The aim is to determine the pressure for which LaSe (rock salt) attains a maximum zone-centre phonon frequency without LO shift of 211 cm⁻¹, within a tolerance of 1 cm⁻¹. The calculations are carried out in Quantum ESPRESSO 7.5 with PBEsol. Calculations are available only at the following settings: 0, 1.5, 3 and 6 GPa.

Starting at 0 GPa, the value obtained is 188 cm⁻¹. At the extreme setting used first, the value was too low. This leaves only the settings on one side to be tried. The run at 3 GPa gives 200 cm⁻¹. A linear estimate based on the last two results places the target near 5.8 GPa. The closest setting that can be used is 6 GPa, and it yields 211 cm⁻¹. The deviation from the target is within the tolerance, and the search stops here.